The target was a Young's modulus of 19.56 GPa, within 1.00 GPa. The candidates were 17 crystals of space group P4/mmm that contain bromine. I calculated one at a time, with PET-OMAD-S in UPET. Below is what earlier calculations give for the mean nearest-neighbour distance of each candidate.

| candidate | mean nearest-neighbour distance (Å) |
|---|---|
| Cs2SnPbBrCl5 | 3.012 |
| K3I2Br | 3.564 |
| MgZr2BrN3 | 2.242 |
| CsSnBrCl2 | 3.005 |
| CsHgIBr2 | 3.050 |
| K2BrCl | 3.204 |
| SrLi4Se2Br2 | 2.610 |
| Cs2CuSbBr6 | 2.864 |
| La2GaBiBr3 | 2.974 |
| RbKBr2 | 3.356 |
| Rb3I2Br | 3.672 |
| Cs2CdPbBr6 | 3.001 |
| Cs2AuPBr6 | 2.809 |
| CsKBr2 | 3.466 |
| Rb2IBr | 3.547 |
| CsCdIBr2 | 3.019 |
| Cs2CuAsBr6 | 2.836 |

For crystals of space group P4/mmm that contain bromine, earlier results show a clear trend. A larger mean nearest-neighbour distance usually means a lower Young's modulus. So I picked candidates with that in mind. I started with MgZr2BrN3, which gave 190.45 GPa. The result was above the target. So I went to a larger mean nearest-neighbour distance and chose Rb3I2Br (3.672 Å). That gave 19.96 GPa. That matches 19.56 GPa within the tolerance. This is the one. It took two runs.